Searching crystals that contain tin for a specified volume per atom

The task is to find which of 9 crystals that contain tin has a volume per atom of 20.857 Å³, within 0.600 Å³. The volume per atom is calculated for one candidate at a time with r2SCAN in VASP.

The following table lists the mean atomic mass, already known, for each candidate.

```
candidate   structure  mean atomic mass (u)
CsSnP          P4/nmm                  94.2
ZnSnTe2         P-3m1                 109.8
Sn2CS        P6_3/mmc                  70.4
Sn4TeSeS2       I-4m2                  93.2
GeSnPb4        P4/mmm                 170.0
In4Cu5Sn           Cm                  89.6
Si6Ge3Sn2C         Cm                  53.0
Si5Ge6Sn           Pm                  57.9
Ni4SiSn3           Pm                  77.4
```

The selection relies on a trend seen in earlier results for crystals that contain tin: a higher mean atomic mass mostly accompanies a larger volume per atom. The search begins with Si5Ge6Sn, which gives 22.398 Å³. Since the value exceeds the target, the search moves to a lower mean atomic mass and takes Si6Ge3Sn2C (53.0 u). Its result is 21.027 Å³. This lies within the tolerance, which identifies this crystal as the one sought.